### Target minimum direct gap of AlGa2InO6 (Cm): scan in strain along [010] under uniaxial stress

This section finds the strain along [010] under uniaxial stress giving AlGa2InO6 (Cm) a minimum direct gap of 2.97 eV, within 0.01 eV, using r2SCAN calculations in the unnamed plane-wave code. Structure relaxation was carried out with PBEsol prior to the calculations reported here. Runs exist for 0, +1, +2 and +3 % only. Other settings are not covered.

At 0 %, the first calculation yields 3.00 eV.

After the first run, at a boundary setting, the value exceeded the target. The search continues on the one remaining side with +1 %, which yields 2.96 eV. With 2.96 eV at +1 %, the target of 2.97 eV is met after two runs.